## Share of Al replaced by Zn required for a target lattice parameter c in Al5Ni2 (I4/mmm)

A target lattice parameter c of 24.5476 Å, with a tolerance of 0.0080 Å, is set for Al5Ni2 (I4/mmm). The required share of Al replaced by Zn is located by calculations with SevenNet-0 in SevenNet. Calculations can be carried out at 0, 4, 10 and 20 % and at no other settings.

At 10 %, a value of 24.3941 Å is obtained in the first run. A second run at 4 % is needed, because the first value is too low and one run gives no direction. It yields 24.4932 Å.

The last two runs, joined by a straight line, point to about 0.7 %. The nearest setting that can be used is 0 %, where 24.5448 Å is found. The target of 24.5476 Å is thereby met within the tolerance. No further runs are needed.